Finding the biaxial strain in the (001) plane that gives Li5GaTeN2 (P4/mmm) a target volume per atom

For Li5GaTeN2 (P4/mmm) we ask which biaxial strain in the (001) plane gives a volume per atom of 16.59 Å³ within 0.03 Å³. The answer comes from a series of PBE calculations carried out in SIESTA 5.4.2. The available settings are -1, -0.5, 0, +0.5 and +1 %, and no others can be used for a run.

At 0 %, the starting point, the result is 16.33 Å³. At this point the value is too low. Recall that stretching a crystal usually gives it more volume. Following this, we move to +0.5 %, which gives 16.46 Å³.

A linear estimate from the last two runs puts the target near +1.00 %. We run at +1 %, the closest available setting, and get 16.60 Å³. With this, we are within the tolerance of the target, and no further runs are needed.